## Controlling the density of CoPdPtSi3 (P4mm) by pressure

For CoPdPtSi3 (P4mm), we seek the pressure at which the density comes to 9.698 g/cm³ within 0.050 g/cm³, using r2SCAN calculations in VASP. Calculations are available only at 0, 5, 10, 15 and 20 GPa, so the answer must be chosen from these settings.

The first run, at 0 GPa, gives 9.560 g/cm³. Because pressure raises the density, a value that is too low calls for a move to 5 GPa. That setting gives 9.796 g/cm³. Between the neighbouring settings 0 GPa and 5 GPa the result crosses 9.698 g/cm³, but no available setting lands within the tolerance. The closest is 5 GPa, at 9.796 g/cm³. A linear estimate puts the crossing at about 2.9 GPa.